Exercise: setting the lattice parameter a of LaFeBi2O6 (R3) by changing the pressure

The goal is to find the pressure that brings the lattice parameter a of LaFeBi2O6 (R3) to 5.91 Å, with a tolerance of 0.01 Å. Each run is an r2SCAN calculation in VASP 6.6.1. Keep in mind that runs exist for 0, 5, 10, 15 and 20 GPa only.

We start at 0 GPa and get 5.96 Å. We move to 5 GPa, since the value so far is too high and pressure usually shortens the lattice parameters. This run gives 5.91 Å. This lies within the tolerance of the target, so no further runs are needed.